### Screening of films that contain indium for surface energy

The objective is to find, among 12 films that contain indium, a crystal whose surface energy is 0.83 J/m² within 0.02 J/m². Each candidate is calculated separately with PBEsol in the unnamed plane-wave code.

The following table summarises the mean nearest-neighbour distance of the candidates, taken from earlier calculations.

| candidate | crystal structure | film | mean nearest-neighbour distance (Å) |
|---|---|---|---|
| AlInO3(10-10) | P6_3/mmc | 11.3 Å | 1.912 |
| AlGaIn2Sb4(11-20) | P3m1 | 11.2 Å | 2.701 |
| In2SbAs(110) | I-42d | 11.2 Å | 2.675 |
| AlGa2In2As5(11-20) | R3m | 4.1 Å | 2.443 |
| Mg2InCuS4(100) | I-42m | 14.0 Å | 2.359 |
| InAu3BiSb(001) | P2_1/m | 8.8 Å | 2.707 |
| GaIn2AsN2(010) | Imm2 | 3.7 Å | 2.069 |
| Ga2InAs3(100) | Imm2 | 10.2 Å | 2.470 |
| AlGa2In2P5(010) | Cm | 7.9 Å | 2.375 |
| GaInAs2(11-20) | R3m | 6.2 Å | 2.491 |
| Al2GaInP4(11-20) | R3m | 7.9 Å | 2.359 |
| In2AgAuO4(11-20) | P-6m2 | 8.2 Å | 2.055 |

Previous results for films that contain indium suggest that a larger mean nearest-neighbour distance is mostly accompanied by a lower surface energy. The next candidate is chosen on this basis. The first candidate is InAu3BiSb(001), whose surface energy comes out as 0.47 J/m². With the result too low, a candidate with a smaller mean nearest-neighbour distance is selected, namely Al2GaInP4(11-20) at 2.359 Å. It yields 0.83 J/m². This is the crystal in question, and no further candidates are examined.